The aim is to find, among 8 crystals that contain arsenic, one with a volume per atom of 21.4 Å³ (tolerance 0.2 Å³). Candidates are calculated one by one using BLYP in the unnamed code. Each candidate's mean atomic mass, known in advance, is as follows.

| candidate | structure | mean atomic mass (u) |
|---|---|---|
| ScAs | rock salt | 59.94 |
| InAs | zinc blende | 94.87 |
| SnAs | rock salt | 96.82 |
| AlAs | zinc blende | 50.95 |
| BAs | zinc blende | 42.87 |
| GaAs | I-4m2 | 72.32 |
| GaAs | Pmmm | 72.32 |
| GaAs | zinc blende | 72.32 |

Earlier results for crystals that contain arsenic show that those with a higher mean atomic mass mostly have a larger volume per atom, and this guided the choice of candidates. A first calculation for GaAs (Pmmm) returns 22.3 Å³. As the result exceeds the target, the next candidate has a lower mean atomic mass. ScAs (59.94 u) yields 21.5 Å³. As this is close enough to the target of 21.4 Å³, no further crystals were examined.